The exercise asked at which pressure the density of Sc2SiGeO7 (Cm) reached 3.930 g/cm³, within 0.020 g/cm³. Calculations with PBE in VASP were used to answer it. Only 0, 4, 8 and 12 GPa were open to calculation, so the answer had to be chosen from among these values.

The search started with a run at 0 GPa, which gave 3.707 g/cm³. At this stage the value was too low. It is known that pressure raises the density. The search therefore continued with 8 GPa, and the result was 3.917 g/cm³. This fell within the tolerance, so the search was complete after two runs.